Which of the 16 films that contain phosphorus has an ionisation energy of 5.222 eV, give or take 0.040 eV? I checked one candidate at a time with HSE06 calculations in VASP. Before these calculations, I relaxed the structures with PBE. Earlier calculations already give the band gap of every candidate, listed below.

```
candidate          crystal structure   film  band gap (eV)
In3SbP2(11-20)                  P3m1  6.6 Å           1.15
AlIn4As2P3(11-20)                R3m  6.3 Å           1.22
Al4SbAsP2(11-20)                 R3m  8.1 Å           1.56
Ga3Sb2P(100)                   I-4m2  8.5 Å           1.03
InBPN(11-20)                     R3m  8.5 Å           0.90
AlIn2P3(11-20)                  P3m1  6.2 Å           1.37
Al2Ga3P5(11-20)                  R3m  7.8 Å           2.06
GaIn2SbP2(11-20)                P3m1  8.5 Å           1.53
In3As2P(11-20)                  P3m1  8.6 Å           1.56
AlGaPN(11-20)                   P3m1  3.5 Å           3.31
Al2AsP(100)                    P-4m2  9.9 Å           1.51
AlInP2(11-20)                    R3m  4.0 Å           2.81
Al4AsP3(11-20)                   R3m  9.8 Å           1.61
Al5As2P3(11-20)                  R3m  4.0 Å           2.89
Al3AsP2(11-20)                  P3m1  5.9 Å           1.03
Al2InAs2P(100)                  Imm2  6.1 Å           1.05
```

Among films that contain phosphorus, a larger band gap has mostly gone with a higher ionisation energy in earlier results. That steered which candidate I picked next.

Starting with Al4AsP3(11-20), I got an ionisation energy of 6.043 eV. Too high, so I picked InBPN(11-20), whose band gap of 0.90 eV is smaller. Its result was 5.216 eV. That puts it within the tolerance, so I stopped the search with this crystal.